Here the search runs over 10 crystals of space group C2/m. The aim is a volume per atom of 9.29 Å³, within 0.50 Å³, and each candidate is calculated separately with GFN1-xTB in tblite 0.8.0. The mean atomic mass is already known for all candidates. It is listed in the following table.

```
candidate,mean atomic mass (u)
Ti3SiS8,35.7
Ti6CN5,30.8
ZrTi2MoS8,44.9
Ga2O3,37.5
Si3Ge2,45.9
HfGa4O8,45.0
Si2Ge,42.9
Si3Sn2,64.3
HfTi3C4,46.3
ZrTi7N8,33.6
```

For crystals of space group C2/m, previous results indicate that the mean atomic mass and the volume per atom tend to rise together, those with a higher mean atomic mass mostly having a larger volume per atom. We use this to pick candidates. The search starts with ZrTi2MoS8. Its volume per atom is 19.86 Å³. Too high. Following the rule of thumb, we choose Ti6CN5, whose mean atomic mass of 30.8 u is lower, and find 9.32 Å³. This crystal satisfies the search, which ends here after two runs.